The aim was to find the biaxial strain in the (0001) plane at which the mean nearest-neighbour distance of Si7Sn (P3m1) reached 2.3891 Å, within 0.0007 Å. This was done with PET-MAD-S 1.6 calculations in UPET 0.3.1. Only the settings -1, 0, +1 and +2 % were available for the runs.

At +2 %, the first run gave 2.3939 Å. The value so far was too high. Since stretching a crystal usually moves its atoms apart, the next run used 0 %, which gave 2.3848 Å. Drawing a straight line through the last two results placed the target near +0.9 %. The closest setting available was +1 %, and it gave 2.3893 Å. The search was therefore finished, having reached 2.3891 Å within the tolerance.

Each run described above appears in the table below, ordered by when it was made.

```
strain (%)  mean nearest-neighbour distance (Å)
2                                        2.3939
0                                        2.3848
1                                        2.3893
```